The question is which of 11 crystals that contain chlorine has an electronic permittivity of 2.30, within 0.10. We calculate the electronic permittivity one candidate at a time, with PBE+D3(BJ) in Quantum ESPRESSO 7.5. For the structures themselves we relied on a previous relaxation with PBEsol.

The table below gives the band gap of the candidates, as found in earlier calculations.

| candidate | band gap (eV) |
|---|---|
| NaCl (rock salt) | 5.20 |
| LaClO (P4/nmm) | 4.09 |
| Na3BrCl2 (P-6m2) | 3.99 |
| Cs2TeCl6 (Fm-3m) | 2.64 |
| RbCl (rock salt) | 5.06 |
| CsCl (rock salt) | 5.04 |
| KCl (rock salt) | 5.27 |
| AgCl (CsCl type) | 0.61 |
| Na2BrCl (P4/mmm) | 4.64 |
| AgCl (rock salt) | 0.90 |
| KClO3 (R3m) | 5.06 |

In earlier results for crystals that contain chlorine, the band gap and the electronic permittivity mostly move in opposite directions: a larger band gap tends to come with a lower electronic permittivity. This informs which candidate we take.

The search begins with CsCl, whose electronic permittivity turns out to be 2.47. That is too high, so we turn to a crystal with a larger band gap: KCl, whose band gap is 5.27 eV. It gives 2.35. That matches the target of 2.30, so this crystal is the one sought.